Which of 16 bismuth-doped crystals has a substitution energy of 4.08 eV, to within 0.30 eV? The substitution energy is calculated for one candidate at a time, with r2SCAN in the unnamed code. For each candidate the change in volume per atom is known from earlier work, and the values are shown below.

\begin{tabular}{lrrr}
\hline
candidate & crystal structure & defect & change in volume (\%) \\
\hline
Rb2MnS2 & Ibam & Bi-doped, cell of 30 atoms & 3.907 \\
BaZnPdSb2 & P4/nmm & Bi-doped, cell of 30 atoms & 0.630 \\
HfC & rock salt & Bi-doped, cell of 32 atoms & 2.025 \\
CdCu2SiTe4 & I-42m & Bi-doped, cell of 32 atoms & 0.453 \\
NbN & NiAs type & Bi-doped, cell of 36 atoms & 2.551 \\
MgSe & rock salt & Bi-doped, cell of 54 atoms & 1.499 \\
TiO2 & I4\_1/amd & Bi-doped, cell of 30 atoms & 4.825 \\
Mo3Sn & Pm-3n & Bi-doped, cell of 32 atoms & 0.588 \\
SrZrO3 & Pnma & Bi-doped, cell of 40 atoms & 1.431 \\
BeTe & wurtzite & Bi-doped, cell of 36 atoms & 0.227 \\
InP & zinc blende & Bi-doped, cell of 32 atoms & 1.911 \\
Zr7HfN8 & C2/m & Bi-doped, cell of 32 atoms & 2.277 \\
Nb2CN & R-3m & Bi-doped, cell of 28 atoms & 3.447 \\
NiSi & P2\_13 & Bi-doped, cell of 32 atoms & 7.509 \\
Si2Ge3Sn & P3m1 & Bi-doped, cell of 24 atoms & 1.464 \\
Cu2HgSiTe4 & I-42m & Bi-doped, cell of 32 atoms & 0.488 \\
\hline
\end{tabular}

To guide the choice, we rely on earlier results for bismuth-doped crystals: where the change in volume per atom is larger, the substitution energy is mostly higher as well. We start with Bi-doped Si2Ge3Sn. Its substitution energy is calculated to be 1.10 eV. The result is below the target, so we move to a crystal with a larger change in volume per atom. We choose Bi-doped Nb2CN (3.447 %), which gives 6.82 eV. A straight line through the last two results puts the target at a change in volume per atom of about 2.497 %. Of the remaining candidates, Bi-doped NbN comes nearest (2.551 %), and it gives 6.83 eV. This result for Bi-doped NbN goes against the rule of thumb, moving away from the target. The change in volume per atom is evidently not the only factor, so the search goes on. To bring the value down, we pick a crystal with a smaller change in volume per atom: Bi-doped MgSe, at 1.499 %. This gives 4.25 eV. This crystal meets the requirement, so no further candidates need to be checked.